**Control of the density of Bi2Sb2Te3Se3 (Cm) by the share of Te replaced by S**

To find where the density of Bi2Sb2Te3Se3 (Cm) equals 6.382 g/cm³ within 0.030 g/cm³, we vary the share of Te replaced by S and calculate each setting with SevenNet-l3i5+D3(BJ) in SevenNet. We compute this quantity only at 0, 33.3, 66.7 and 100 %.

A first calculation at 0 % gives 7.031 g/cm³.

Because the first run sits at an extreme setting and its value exceeds the target, every remaining candidate lies on one side. The next run uses 33.3 % and yields 6.968 g/cm³.

This moves toward the target without reaching it. A further step to 66.7 % gives 6.638 g/cm³.

From a linear estimate, the target lies at about 93 %. The nearest setting we can use is 100 %, and it yields 6.377 g/cm³.

With this value inside the tolerance around the target of 6.382 g/cm³, the search concludes.

We summarize all of these runs below, in the order in which they were made.

| share replaced (%) | density (g/cm³) |
|---|---|
| 0 | 7.031 |
| 33.3 | 6.968 |
| 66.7 | 6.638 |
| 100 | 6.377 |